## Minimum optical phonon frequency screening of crystals of space group Cm

The task is to find which of 13 crystals of space group Cm has a minimum optical phonon frequency of 138.5 cm⁻¹, within 4.0 cm⁻¹. We calculate the minimum optical phonon frequency one candidate at a time with PBEsol in the unnamed plane-wave code. The following table gives the bulk modulus of the candidates, taken from earlier calculations.

```
candidate     bulk modulus (GPa)
Al2InAsP2                  75.31
Ga3SbAsP                   66.70
Nb2As3P                   143.33
AlGa3Sb2As2                59.57
SnPI                       24.04
BeCu2SiSeS3                91.79
NbAl2SbO8                 178.41
AlGaInSb3                  49.20
AlGa3PN3                  147.81
Ga7AsP6                    82.56
Mg2Cd3Te3Se2               42.45
TiW2CN2                   372.14
Al5BP6                     94.68
```

For crystals of space group Cm, earlier results link a higher bulk modulus to a higher minimum optical phonon frequency in most cases, and the search follows this trend.

The search begins with Al2InAsP2. Its minimum optical phonon frequency comes out at 77.4 cm⁻¹.

Too low. The next choice is AlGa3PN3, with a higher bulk modulus of 147.81 GPa, and it returns 89.9 cm⁻¹.

The value undershoots, so we select NbAl2SbO8, whose bulk modulus of 178.41 GPa is higher. This gives 114.6 cm⁻¹.

The result falls short of the target. We move to a higher bulk modulus and take TiW2CN2 (372.14 GPa), which yields 196.1 cm⁻¹.

After four runs, the search stops with no hit. The rule that guides it points to a bulk modulus from 178.41 GPa to 372.14 GPa, and the remaining candidates all lie outside that window. NbAl2SbO8 comes closest, with 114.6 cm⁻¹.